**Crystals of three elements: screening by mean nearest-neighbour distance**

Target: a mean nearest-neighbour distance of 2.4607 Å ± 0.0300 Å, sought among 14 crystals of three elements. Each candidate is a separate OFR2 calculation in VASP. For reference, the mean atomic mass of every candidate is given below.

```
candidate	structure	mean atomic mass (u)
Lu3Sb2S	P-3m1	133.41
Li2AlPd	F-43m	36.82
Bi2SO2	I4/mmm	96.40
CsNbO3	P4mm	54.76
Cd2TeSe	P-4m2	107.85
TiAlAu	half-Heusler	90.61
InAgSe2	I-42d	95.16
Mg5Se4S	Immm	46.95
Cd4Te3Se	P-43m	113.93
Y2C3N6	C2/m	27.08
SrYPb6	Fm-3m	177.47
Hf2NbN	Cmmm	115.97
InAuPd	half-Heusler	139.40
Hf2InC	P6_3/mmc	120.95
```

For crystals of three elements, earlier results link a higher mean atomic mass to a larger mean nearest-neighbour distance in most cases, so candidates were chosen with this in mind.

A first calculation for Hf2NbN returns 2.1877 Å.

The value is below the target, so InAuPd is chosen for its higher mean atomic mass of 139.40 u. Its result is 2.7079 Å.

On a linear estimate the target corresponds to a mean atomic mass of about 128.27 u. Among those left, Lu3Sb2S lies closest with 133.41 u. Its result is 2.8666 Å.

The rule of thumb fails for Lu3Sb2S: its result is further from the target than before. Mean atomic mass therefore cannot be the only factor, and the search continues. As the result exceeds the target, the next candidate has a lower mean atomic mass. Hf2InC (120.95 u) yields 2.4711 Å.

This crystal meets the target within the tolerance, and the search finished after four runs.